One of 15 crystals of space group R3m is wanted whose minimum direct gap is 3.84 eV within 0.20 eV. The minimum direct gap comes from GLLB-SC runs in GPAW, one crystal per run. All crystal structures had been relaxed with r2SCAN before these calculations.

Already available for every candidate is its mean atomic mass:

```
candidate   mean atomic mass (u)
ZnCdTe2                      108
Cs2SnI3Br3                   112
Al2SbP                        52
Tl3Se3N                      123
GaAlAs2                       62
Zn2TeS                        73
AlInSbP                       74
Rb2IBrO6                      47
HfGe2N4                       54
GeSnTeSe                      99
BeHgS2                        68
SrAsH                         55
Ge2SiN4                       33
NaCNO                         16
BaPH                          56
```

Guide for the choice: in earlier results for crystals of space group R3m, the minimum direct gap was mostly smaller where the mean atomic mass was higher.

The calculation for SrAsH, the first candidate, yields 2.77 eV. Too low, so next comes a crystal with a lower mean atomic mass: Ge2SiN4, at 33 u. It gives 3.77 eV. That is the crystal sought. Search complete after two runs.